The task is to find the strain along [001] under uniaxial stress giving CdSe (rock salt) a volume per atom of 22.936 Å³, to within 0.020 Å³. Runs are done with r2SCAN in GPAW. Only the settings -1.5, -0.75, 0, +0.75 and +1.5 % are available for runs.

The first result, at 0 %, is 22.903 Å³.

The value so far is too low. Since stretching a crystal usually gives it more volume, the next run used +0.75 %, which gave 22.980 Å³.

No setting meets the target. 0 % and +0.75 % are neighbours and bracket 22.936 Å³, yet both miss the tolerance. Closest: 0 %, at 22.903 Å³. Linear interpolation places the target near +0.32 %.